Task: find which of 13 crystals of space group I4/mmm has a density of 6.6 g/cm³, within 0.2 g/cm³. Density is calculated one candidate at a time with SevenNet-l3i5 in SevenNet 0.13.0. Candidates and their mean atomic mass, known beforehand:

<table>
<tr><th>candidate</th><th>mean atomic mass (u)</th></tr>
<tr><td>Ni2Cu3</td><td>61.6</td></tr>
<tr><td>HfH2</td><td>60.2</td></tr>
<tr><td>Cd4CF4</td><td>59.7</td></tr>
<tr><td>FeSiGe</td><td>52.2</td></tr>
<tr><td>RuPb2O4</td><td>82.8</td></tr>
<tr><td>CeIr2Si2</td><td>116.1</td></tr>
<tr><td>HfAl2CN2</td><td>45.4</td></tr>
<tr><td>ZrPb3</td><td>178.2</td></tr>
<tr><td>Sr2RuO4</td><td>48.6</td></tr>
<tr><td>BaPd2As2</td><td>100.0</td></tr>
<tr><td>Sr3Ru2O7</td><td>48.1</td></tr>
<tr><td>MnCo5Pt2</td><td>92.5</td></tr>
<tr><td>Sn4PbS5</td><td>84.2</td></tr>
</table>

For crystals of space group I4/mmm, earlier results link a higher mean atomic mass to a higher density in most cases. This trend guides which candidate comes next.

The first candidate is Sr2RuO4, with a density of 5.7 g/cm³. Ni2Cu3 follows, chosen for its higher mean atomic mass of 61.6 u. Result: 9.0 g/cm³. A straight-line estimate gives a mean atomic mass of about 52.1 u. Of the remaining candidates, FeSiGe at 52.2 u is nearest. Result: 6.5 g/cm³. This is close enough to 6.6 g/cm³. The crystal sought has been found after three runs.